Matching a target formation energy among crystals that contain aluminium

Calculations with MACE-MPA-0+D3(BJ), run in MACE 0.3.16, are made one candidate at a time to find which of 16 crystals that contain aluminium reaches a formation energy of −2.3939 eV/atom, within 0.1000 eV/atom.

Already available for all candidates is the mean atomic mass, shown in the table.

```
candidate        structure  mean atomic mass (u)
AlGaIn2Se6              Cm                    80
Li2AlGaO4               Pc                    22
AlN            zinc blende                    20
AlIn3Cu4O8            C2/m                    47
ScZnAlO4               R3m                    29
AlInO3                R-3c                    38
MgAl4CdO8            F-43m                    27
Al6GaAs7               R3m                    54
AlGaIn2Se6           P-6m2                    80
CaHfAl2O6              R32                    37
MgAlInO4               R3m                    33
LuAl3O6                 R3                    35
Zn2AlGa3O8            R-3m                    35
Al2GaAs3              Imm2                    58
Al2CdSiO6            P-3m1                    29
Al2GaIn5Sb2P6           Pm                    70
```

For crystals that contain aluminium, earlier results suggest that the mean atomic mass and the formation energy tend to rise together. Candidates with a higher mean atomic mass are therefore expected to have a higher formation energy.

We start with CaHfAl2O6, which gives −3.3190 eV/atom. Since the value is too low, we turn to Al6GaAs7, with a higher mean atomic mass of 54 u. The result is −0.4113 eV/atom. Next comes AlInO3, whose mean atomic mass of 38 u is closest to the linear estimate of 42 u. Its result is −2.4515 eV/atom. With this result, the search has found its crystal after three runs.